From 12 crystals that contain germanium, a crystal is to be identified whose minimum direct gap is 1.2 eV, within 0.1 eV. The minimum direct gap is obtained one candidate at a time from r2SCAN+rVV10 calculations in VASP. The structures entering these calculations were taken from an earlier relaxation with PBEsol.

The table below lists the mean atomic mass of each candidate, which is already known.

<table>
<tr><th>candidate</th><th>mean atomic mass (u)</th></tr>
<tr><td>Cu2GeS3 (Cc)</td><td>49.3</td></tr>
<tr><td>In2Ag2GeS6 (Cc)</td><td>64.6</td></tr>
<tr><td>Si3Ge2PbN8 (Pm)</td><td>39.2</td></tr>
<tr><td>Zr2HfGeO8 (Pmm2)</td><td>46.8</td></tr>
<tr><td>HfGeO4 (I-4m2)</td><td>52.5</td></tr>
<tr><td>Au2GeS3 (Cc)</td><td>93.8</td></tr>
<tr><td>Sc2SiGeO7 (Cm)</td><td>27.5</td></tr>
<tr><td>TiGeO3 (R-3)</td><td>33.7</td></tr>
<tr><td>Ag2GeS3 (Cc)</td><td>64.1</td></tr>
<tr><td>RuGe (P2_13)</td><td>86.8</td></tr>
<tr><td>SiGe5N8 (I-4)</td><td>35.9</td></tr>
<tr><td>MgCdGe2O4 (R3m)</td><td>43.2</td></tr>
</table>

Among crystals that contain germanium, the minimum direct gap has in earlier results mostly fallen as the mean atomic mass rises, and the search is guided accordingly. Starting with SiGe5N8, the calculated minimum direct gap is 2.6 eV. The value is too high. Taking HfGeO4 next, whose mean atomic mass is 52.5 u and thus higher, gives 3.9 eV. The value for HfGeO4 departs from the target, contrary to expectation from the mean atomic mass. Other factors evidently play a part. The search proceeds. As the value exceeds the target, the next candidate should have a higher mean atomic mass. This is Au2GeS3, at 93.8 u, which gives 0.4 eV. The last two results suggest, by a linear estimate, a mean atomic mass of about 84.4 u. RuGe is closest among those left, at 86.8 u. It yields 0.3 eV. The rule of thumb fails for RuGe, whose result moved away from the target. The mean atomic mass is thus not decisive on its own, and further candidates are calculated. Since the value is too low, a candidate with a lower mean atomic mass is chosen, namely In2Ag2GeS6 (64.6 u). The calculation gives 1.2 eV. This lies within the tolerance, and the crystal is accordingly the one sought.